Using PET-MAD-S 1.6+D3(BJ) in UPET, I searched for the biaxial strain in the (0001) plane at which the mean nearest-neighbour distance of GaSe (P6_3/mmc) equals 2.4536 Å, within a tolerance of 0.0008 Å. Runs are possible only at the following settings: 0, +0.8, +1.6 and +2.4 %.

The calculation at 0 %, the first of the series, gave 2.4477 Å.

With the result too low, I relied on the fact that stretching a crystal usually moves its atoms apart. That points towards +1.6 %, which gave 2.4586 Å.

A linear estimate from the last two runs places the target at about +0.87 %. I ran the nearest available setting, +0.8 %, and obtained 2.4532 Å.

With this result the target is met within the tolerance, after three runs.